The goal is the biaxial strain in its plane that brings the minimum direct gap of W2TeSe3 (single layer) to 1.25 eV, within 0.02 eV. We calculate with WC in FLEUR MaX-R8.1. A prior relaxation with PBE provides the crystal structures for these calculations. The data set contains runs at 0, +0.8, +1.6 and +3.2 % only.

We start at 0 % and obtain 1.41 eV. A value that is too high at the outermost setting leaves only one direction open. The search therefore tries +1.6 % next and obtains 1.25 eV. This lies within the tolerance, so the search stops.